The task here is to find the strain along [0001] under uniaxial stress at which Mg4MnO5 (R-3m) has a uniaxial stress of −3.884 GPa, allowing 0.400 GPa either way. The calculations use rigid-ion Morse in LAMMPS. For this question, I am limited to -1.6, -0.8, +0.8 and +1.6 %.

My first run is at −0.8 %. The result is −1.972 GPa. My result is too high at this point. Since more stretching needs more tensile stress, the next setting should be −1.6 %. It gives −3.888 GPa.

That is close enough to the target of −3.884 GPa, and I stop after two runs. If I interpolate between the runs, the value of exactly −3.884 GPa lies at about −1.598 %.